The task is to find a crystal with a maximum zone-centre phonon frequency without LO shift of 205.75 cm⁻¹, within 20.00 cm⁻¹, among 14 crystals of space group P3m1. The maximum zone-centre phonon frequency without LO shift of each candidate is computed separately with PBE+D3(BJ) in CP2K. The mean atomic mass is already known for each candidate:

```
candidate,mean atomic mass (u)
GaAlN2,31.2
Hg2TeS,140.2
HgPbSe2,141.4
AlInSbAs,84.6
GaAlAs2,61.6
ZnHgBiI,150.5
Ge2SeS3,53.4
AlGa2As3,65.2
AlInSbN,69.4
In4Sb3P,106.9
CdZnS2,60.5
ZnHgPI,106.0
SiGe3,61.5
In2TlP3,87.8
```

In earlier results for crystals of space group P3m1, crystals with a higher mean atomic mass mostly have a lower maximum zone-centre phonon frequency without LO shift. This rule, which applies to crystals of space group P3m1, directs the search.

The first run concerns Hg2TeS and gives 234.38 cm⁻¹. This result is too high. A crystal with a higher mean atomic mass is tried next. That is ZnHgBiI, with a mean atomic mass of 150.5 u. It gives 205.57 cm⁻¹. The condition is satisfied, and the search is complete after two runs.